Runs with HSE06 in the unnamed plane-wave code are made on 8 crystals that contain scandium, one candidate at a time, to find one with a formation energy of −2.14 eV/atom to within 0.04 eV/atom.

For guidance, the known mean atomic mass of each candidate:

| candidate | structure | mean atomic mass (u) |
|---|---|---|
| Sc2Ge2O7 | C2/m | 31.56 |
| LuScAs2O8 | I-4m2 | 41.48 |
| ScAlCu2SeS3 | P1 | 46.77 |
| Y3Sc2AlN6 | C2/m | 38.97 |
| Y3Sc2GaN6 | C2/m | 42.53 |
| Y3Sc2InN6 | C2/m | 46.29 |
| Sc2S3 | C2/m | 37.22 |
| YScAsTe | Cm | 84.10 |

For crystals that contain scandium, earlier data show a higher formation energy mostly accompanying a higher mean atomic mass. That trend informs which candidate comes next. The first candidate is YScAsTe, and its formation energy comes out as −1.62 eV/atom. Above target, hence a candidate with a lower mean atomic mass: ScAlCu2SeS3, with 46.77 u, giving −1.13 eV/atom. ScAlCu2SeS3 went the wrong way, contrary to the rule of thumb. Clearly mean atomic mass does not settle the matter on its own, and we carry on. Since that is too high, Sc2Ge2O7 is run next for its lower mean atomic mass (31.56 u). It gives −2.67 eV/atom. By a linear estimate the target sits at a mean atomic mass of about 36.79 u, so the next candidate is Sc2S3, with 37.22 u, the nearest of those left. Result: −2.12 eV/atom. That matches the target of −2.14 eV/atom. Search closed after four runs.